Among 15 sheets that contain tin, I looked for one with an electron affinity of 4.3 eV within 0.2 eV, calculating the electron affinity with HSE06@PBE in GPAW for one candidate at a time. All calculations start from structures that I relaxed previously with PBEsol.

From earlier calculations, I compiled the band gap of all candidates, as listed below.

| candidate | band gap (eV) |
|---|---|
| GeSnSe2 | 1.47 |
| ZrPtSn2Se4S4 | 1.07 |
| Hf3SnS8 | 1.02 |
| Na2SnH6S6 | 3.83 |
| GeSnSe2S2 | 1.04 |
| ZnSnI2Br4 | 2.52 |
| SnO2 | 4.39 |
| ZnSnI6 | 1.69 |
| GeSnS4 | 1.75 |
| ZnSnI4Br2 | 2.03 |
| ZnSnBr6 | 3.22 |
| SnSiO3 | 4.70 |
| SnSe2 | 1.39 |
| HfSn3Se2S6 | 1.38 |
| Na2SnH6O6 | 5.70 |

Among sheets that contain tin, a larger band gap has in earlier calculations mostly gone together with a smaller electron affinity, and I relied on this to choose the next candidate.

The search opened with GeSnSe2, which yielded 3.1 eV. Since the result is below the target, the next candidate was Hf3SnS8, with a smaller band gap of 1.02 eV. This gave 6.0 eV. Drawing a straight line through the two most recent points, I expect the target at a band gap of roughly 1.28 eV. I therefore calculated HfSn3Se2S6, whose band gap of 1.38 eV is the closest left, and obtained 5.6 eV. That is too high. Moving to a larger band gap, I calculated SnSe2, whose band gap is 1.39 eV, and found 5.0 eV. After four runs, the search ends without a match. The results so far, together with the rule that guided the search, place the wanted crystal at a band gap between 1.39 eV and 1.47 eV, yet none of the untried candidates falls in that interval. The closest value I obtained was 5.0 eV, for SnSe2.